Question: at which strain along [11-20] under uniaxial stress does CaAgAs (P6_3/mmc) reach a mean nearest-neighbour distance of 2.7603 Å, to within 0.0009 Å? The answer comes from PBEsol calculations run in VASP. We only have calculations at 0, +1, +2 and +3 %, so those are the settings to choose from.

The first run, at +2 %, gives 2.7550 Å. The target is higher than that, but one point isn't enough to know which way to go. A run at 0 % gives 2.7675 Å.

The last two points, joined by a straight line, hit the target at about +1.2 %. At +1 %, the nearest setting on offer, the result is 2.7604 Å. This lands within the tolerance around the target of 2.7603 Å, so no further runs are needed.